For Y2C (R-3m), the strain along [0001] under uniaxial stress was varied to bring the transverse strain to -0.190 %, within 0.040 %. Each run was a PET-OMat-S calculation in UPET. We were able to run the calculations at -3, -1.5, +1.5 and +3 % and at no other settings.

The search began at -1.5 %, with a result of 0.210 %.

At this point the value was too high. From physics, a crystal that is stretched in one direction usually shrinks across it. Following this, +3 % was run next and gave -0.359 %.

The last two runs, joined by a straight line, pointed to about +1.7 %. Since the nearest available setting was +1.5 %, the run was made there. It gave -0.190 %.

This was within the tolerance of the target, so the search ended.